# Matching a target effective hole mass within crystals that contain aluminium

This entry records a search among 12 crystals that contain aluminium for an effective hole mass of 0.731 mₑ, within 0.020 mₑ. I run LDA in GPAW 26.7.0 for one candidate at a time. I used structures relaxed with r2SCAN as input for these calculations. For reference, here is the band gap of every candidate from earlier calculations.

```
candidate          band gap (eV)
AlGa3SbP3 (Pmm2)            0.64
Al4Sb3As (Amm2)             0.40
Al3Sb2As (I-4m2)            0.85
AlInCdTe4 (I-4)             1.18
AlGaInBP4 (Pm)              0.60
AlInHgTe2S2 (C2)            0.67
Al4As3P (Cm)                1.58
AlGa2InP4 (Amm2)            1.19
HfTiAl4O10 (Amm2)           3.12
InAlN2 (Pca2_1)             1.57
ScAlN2 (Pca2_1)             1.63
Al5GaSbAs3P2 (Cm)           0.88
```

I rely on a trend seen in earlier results for crystals that contain aluminium: those with a larger band gap mostly have a larger effective hole mass.

Starting with Al4As3P, I obtain an effective hole mass of 0.310 mₑ.

That is too low, so I take a crystal with a larger band gap: HfTiAl4O10, with 3.12 eV. It gives 1.032 mₑ.

The result is too high. Next is ScAlN2, whose band gap is smaller at 1.63 eV, and it gives 0.728 mₑ.

I stopped here, since this crystal fits the target of 0.731 mₑ.